This search covers 12 crystals of four elements. The goal is an effective electron mass of 1.2 mₑ, within 0.1 mₑ. Candidates are calculated one at a time with PBE in GPAW 26.7.0.

We start from known values. The table shows the band gap of each candidate, taken from earlier calculations.

```
candidate    structure  band gap (eV)
BaTiH2S2          Pmm2           0.68
Sb2As2Te5Se         Pm           0.35
Al3In3As4P2       C222           0.81
WMoPb2O8           I-4           2.90
VBi2SbO8           P-1           1.11
Li2Al2SeS3          Pm           1.57
CsKPdBr4          Pmmm           1.26
CsRb3Br2F2      I4/mmm           4.15
LaNbPb2O6         Amm2           2.73
ScAlGa2N4         P2/m           1.10
ScAlCdTe4          I-4           1.19
LuYTa2O8            P2           4.11
```

We know something about crystals of four elements from earlier results. Their band gap and effective electron mass mostly rise together. So a candidate with a larger band gap likely has a larger effective electron mass.

1. VBi2SbO8 is calculated first. Its effective electron mass is 0.5 mₑ.
2. Too low. We move to a larger band gap and choose WMoPb2O8 (2.90 eV). The result is 1.2 mₑ.

The tolerance is met. We have found the crystal we were looking for.